Which of 11 crystals that contain nitrogen has an effective electron mass of 0.46 mₑ (tolerance 0.04 mₑ)? Candidates are evaluated sequentially with rSCAN in VASP 6.6.1. The band gap of the candidates, known from previous calculations, is listed below.

```
candidate,structure,band gap (eV)
InAlN2,P3m1,1.4
HfNF,half-Heusler,4.4
ScIn2N3,P3m1,1.0
ScAlIn2N4,Pm,1.6
HgSiPN,P3m1,0.3
ZrSi3Ge2N8,C2,2.4
YSc2InN4,Pmm2,1.2
Ge3Sn3N8,R-3m,0.9
NaTaN2,R-3m,1.6
AlGa2N3,I-4m2,2.9
BaSrH3NO6,P-6,3.2
```

The selection is guided by earlier results for crystals that contain nitrogen: in these, band gap and effective electron mass mostly increase together. For ScAlIn2N4, the first candidate, the calculated effective electron mass is 0.24 mₑ. The result is too low. Next is a crystal with a larger band gap: ZrSi3Ge2N8, with 2.4 eV. It gives 0.46 mₑ. This crystal meets the criterion. The search ends after two runs.